# Searching films that contain aluminium for a given electron affinity

Target: an electron affinity of 4.0 eV, give or take 0.1 eV. Candidates: 9 films that contain aluminium. Method: PBEsol in Quantum ESPRESSO 7.5, one crystal per run. From earlier calculations, the band gap of each candidate is already known:

| candidate | crystal structure | film | band gap (eV) |
|---|---|---|---|
| Al3Ga2InAs6(010) | Cm | 12.2 Å | 0.87 |
| AlIn2Sb2P(11-20) | P3m1 | 6.5 Å | 0.38 |
| AlGaIn2N4(11-20) | R3m | 5.0 Å | 0.54 |
| Al2In3As5(100) | Imm2 | 6.3 Å | 0.44 |
| Al5Sb2P3(100) | I-4m2 | 8.1 Å | 0.55 |
| Sc3Al2N5(001) | Immm | 22.8 Å | 0.50 |
| Sc3AlN4(11-20) | R-3m | 6.2 Å | 1.03 |
| Y2ScAlO6(11-20) | – | 8 Å, O at the surface | 3.70 |
| Y6Sc3Al3Se4O14(11-20) | – | 8 Å, Se at the surface | 2.52 |

For films that contain aluminium, earlier results point one way: a larger band gap mostly comes with a smaller electron affinity. The choice of candidate follows this.

The first crystal calculated is Al2In3As5(100). Result: 4.7 eV.

Since that is too high, we pick a crystal with a larger band gap, namely Sc3AlN4(11-20) at 1.03 eV. It gives 2.7 eV.

A straight line through the last two results puts the target at a band gap of about 0.65 eV. Of the candidates left, Al5Sb2P3(100) comes nearest, at 0.55 eV, and gives 4.4 eV.

The result is above the target, so we move to a larger band gap. Al3Ga2InAs6(010) has 0.87 eV and gives 4.3 eV.

After four runs, the search ends without a match. The rule behind the search, together with the results, puts the band gap of the wanted crystal between 0.87 eV and 1.03 eV, and no candidate we have not yet tried lies in that interval. The nearest result was for Al3Ga2InAs6(010), with 4.3 eV.